Which of 14 crystals of space group Pmm2 has a minimum direct gap of 2.24 eV, within 0.08 eV? The minimum direct gap is calculated with PBEsol in VASP, one candidate at a time. Earlier calculations provide the mean nearest-neighbour distance for all candidates, as shown here.

\begin{tabular}{lr}
\hline
candidate & mean nearest-neighbour distance (Å) \\
\hline
Sc2SnPbO6 & 2.06 \\
AlGaInSb3 & 2.69 \\
KLiTa2O6 & 2.03 \\
Al4SbAs3 & 2.49 \\
Si3PbC4 & 1.93 \\
HfTiGe2O8 & 1.88 \\
Al2In4As3P3 & 2.50 \\
ZrHfSe2O2 & 2.22 \\
Al4In4Sb5As3 & 2.62 \\
Sc2AlInN4 & 2.17 \\
SrCaPI & 2.86 \\
VGaPb2O6 & 1.92 \\
Zr2AlAuO6 & 1.90 \\
Zr3TiS8 & 2.42 \\
\hline
\end{tabular}

In earlier results for crystals of space group Pmm2, those whose mean nearest-neighbour distance is larger mostly have a smaller minimum direct gap. The selection follows this rule, restricted to crystals of space group Pmm2. The search begins with Si3PbC4, whose minimum direct gap comes out at 1.12 eV. The result falls short of the target. Next is HfTiGe2O8, whose mean nearest-neighbour distance is smaller at 1.88 Å, and it gives 2.23 eV. This crystal is the one that was looked for. No further candidates are checked.